At which biaxial strain in the (001) plane does the volume per atom of In2SbAs (P-4m2) come to 31.6 Å³, to within 0.1 Å³? This is answered here by PBEsol calculations using VASP. The available settings are restricted to 0, +1, +2 and +3 %.

Starting at +3 %, the calculation yields 32.1 Å³. So far the value is too high. It is known that stretching a crystal usually gives it more volume, and the search is therefore moved to +1 %, where 31.6 Å³ results. The target of 31.6 Å³ is thus reached within the tolerance, and the search ends here.